## Search for the strain along [111] under uniaxial stress that gives SrO (rock salt) the wanted birefringence

Here the question is at what strain along [111] under uniaxial stress the birefringence of SrO (rock salt) comes to -0.0055 within 0.0008, and it is answered by PBEsol calculations run in the unnamed code. Runs are restricted to -2.4, -1.6, -0.8 and 0 %.

Starting at 0 %, the calculation yields 0.0000.
The first run was made at one end of the available range, and its result was too high. Only settings on one side of it therefore remain, and the next run uses -0.8 %, which gives -0.0038.
Still short of the target, the search continues further on at -1.6 %, where the result is -0.0076.
The settings -1.6 % and -0.8 % are neighbours among those available, and the target of -0.0055 lies between their results. Neither result is within the tolerance, however. The closer of the two is -0.8 %, with -0.0038, and a straight line between the two results reaches -0.0055 at about -1.16 %.